This page tracks a search through 9 crystals that contain oxygen for a shear modulus of 38.4 GPa within 3.0 GPa, with each candidate calculated separately in VASP 6.6.1 at the PBEsol level.

For each candidate, the formation energy is known from earlier work, and the table below summarises it.

```
candidate  structure  formation energy (eV/atom)
In3Cu5O4          C2                     -0.4523
Sr2ZrTiO6      Fm-3m                     -3.3142
Ba2ZrHfO6      Fm-3m                     -3.4437
Rb2Sn2O5      P4/mmm                     -1.5515
Mg3CdO4         P3m1                     -2.2554
TaNbO4          Pmmm                     -2.6701
MgV2ZnO6        Amm2                     -2.3222
ZnTeO4          P2/c                     -1.2042
K2HgO2        I4/mmm                     -1.1151
```

To pick candidates, we rely on what earlier results for crystals that contain oxygen show: those with a higher formation energy mostly have a lower shear modulus.

The first candidate is K2HgO2, and its shear modulus comes out as 15.8 GPa.

Below target. A candidate with a lower formation energy is taken: Rb2Sn2O5, formation energy = -1.5515 eV/atom, giving 37.0 GPa.

That matches the target of 38.4 GPa closely enough, and this crystal is the one the search was after.